## Searching crystals that contain selenium for a target effective electron mass

We calculate the effective electron mass of 13 crystals that contain selenium one after another, with LDA in GPAW, until one lands within 0.010 mₑ of 0.092 mₑ. These calculations use structures relaxed earlier with PBE. Earlier calculations supply the minimum direct gaps listed here for all candidates.

```
candidate     structure  minimum direct gap (eV)
Zn3TeSeS             Cm                      0.8
ZnPb3Se3S           R3m                      1.3
Ge2Sn2Te3Se          Cm                      0.4
LiInTeSe     I2_12_12_1                      1.3
Mg6TeSe4S          P3m1                      1.3
SrSnSe2            R-3m                      1.0
ZnBe3Se3S           R3m                      2.5
K2CdSiSe4           I-4                      1.8
ZnPbTeSe           P3m1                      1.4
CdPbTeSe           P3m1                      1.1
Pb6TeSe4S         P-6m2                      0.8
Sr3Se2S           P-6m2                      2.4
Li4PbSe2I2       P4/mmm                      0.8
```

Earlier results on crystals that contain selenium guide the selection. Where the minimum direct gap is larger, the effective electron mass is mostly larger as well.

1. We start with LiInTeSe. Its effective electron mass comes out as 0.182 mₑ.
2. The result exceeds the target. We move to a smaller minimum direct gap and pick Zn3TeSeS (0.8 eV), which gives 0.089 mₑ.

That is within the tolerance, so this crystal is the one sought. The search stops here.